The task is to find the pressure at which HfTi3Nb2N6 (P3m1) has a mean nearest-neighbour distance of 2.148 Å. A deviation of 0.001 Å is allowed. Each run uses CHGNet 0.3.0 in the chgnet package. The calculations can be done only at 0, 2, 4 and 6 GPa.

The first setting tried is 0 GPa. It yields 2.165 Å. So far the result is too high. Since pressure usually brings the atoms closer together, we move to 2 GPa. The result is 2.159 Å.

A linear estimate from the last two runs points to about 5.7 GPa. We take the nearest setting, 6 GPa. The result is 2.148 Å. The tolerance is met. The search took three runs in total.